Using MACE-MPA-0 in MACE, we calculate the minimum optical phonon frequency of 15 crystals of space group Imm2 that contain antimony one by one until a value of 40.01 cm⁻¹, within 1.00 cm⁻¹, is found. For each candidate, the mean atomic mass is available in advance, as listed below.

| candidate | mean atomic mass (u) |
|---|---|
| AlGa2Sb2As | 80.81 |
| Ga3Sb2P | 80.61 |
| AlGa2SbAs2 | 73.01 |
| GaIn2Tl2Sb5 | 131.69 |
| In7Sb4P3 | 98.84 |
| AlIn2Sb3 | 103.65 |
| Ga5Sb4As | 91.06 |
| AlGaSbP3 | 51.90 |
| AlIn2SbP2 | 73.39 |
| Al2Ga2InSb5 | 91.70 |
| Ga3In2Sb5 | 104.76 |
| BaSrSb | 115.57 |
| Ga3Sb2As | 87.94 |
| Al3B2Sb4As | 66.45 |
| Ga3Sb2N | 77.78 |

Earlier results for crystals of space group Imm2 that contain antimony show that those with a higher mean atomic mass mostly have a lower minimum optical phonon frequency. This guides the choice of candidates.

The calculation begins with Al3B2Sb4As and yields 45.97 cm⁻¹. The value is too high. We therefore turn to Ga3Sb2P, whose mean atomic mass is higher at 80.61 u, and obtain 60.03 cm⁻¹. Against the rule of thumb, Ga3Sb2P leads away from the target, indicating that the mean atomic mass alone does not decide the result. We continue the search. Since the result exceeds the target, the next candidate has a higher mean atomic mass. This is BaSrSb (115.57 u), which gives 40.69 cm⁻¹. With a result matching 40.01 cm⁻¹, this crystal is the one sought, identified after three runs.